We used the unnamed code with PBE to work out which share of Li replaced by Pt gave Li2PNO6 (R32) a lattice parameter c of 15.574 Å, allowing 0.030 Å either way. Only the settings 0, 7.14, 12.5 and 25 % are admissible for the calculations.

We opened with a run at 12.5 %. It returned 15.849 Å. The value was above the target, but a single point did not show the direction, so we tried 25 % next and got 16.191 Å. From the last two runs, a linear estimate gave about 2.4 %. We could not run exactly there, so we took 0 % and got 15.571 Å. That fell inside the tolerance, and we were done after three runs.